For Cu3AgO2 (R-3m), at which pressure does the band gap come to 0.67 eV within 0.01 eV? This is settled by PBEsol calculations in GPAW. Worth bearing in mind that runs are limited to 0, 4, 8 and 16 GPa.

A first calculation at 4 GPa comes out at 0.71 eV.

As the value is too high and a single run gives no direction, the next run is at 0 GPa. It comes out at 0.68 eV.

Inside the tolerance, so no further runs are needed. Two runs in all.